Among 11 crystals that contain sodium, we look for one with a minimum direct gap of 1.22 eV, within 0.10 eV. The minimum direct gap is calculated with LDA using Quantum ESPRESSO, for one candidate after another. Before these calculations, the structures had been relaxed with another method, PBE. The following table lists the candidates together with their mean atomic mass, which is already known.

```
candidate,mean atomic mass (u)
Na2HgO2 (I4/mmm),56
Na4TaSbAs4 (I222),69
NaLaTi2O6 (Amm2),35
NaLiGe2 (C2/c),44
NaFeN (P6_3mc),31
Na3NbO8 (I-42m),24
Na4MgTe2Cl2 (I4/mmm),49
NaLiC2 (C2/c),13
RbNaH2O2 (Pm),24
Na3AsH6O7 (R3),15
Na2Te (antifluorite),58
```

Since earlier results for crystals that contain sodium show that a higher mean atomic mass mostly goes with a smaller minimum direct gap, we can use the mean atomic mass to guide the choice. The first candidate is NaLiC2, with a minimum direct gap of 3.41 eV. This is too high, so a crystal with a higher mean atomic mass comes next: Na4MgTe2Cl2, with 49 u. It gives 1.20 eV. With this result the search ends: this crystal is the one that was looked for.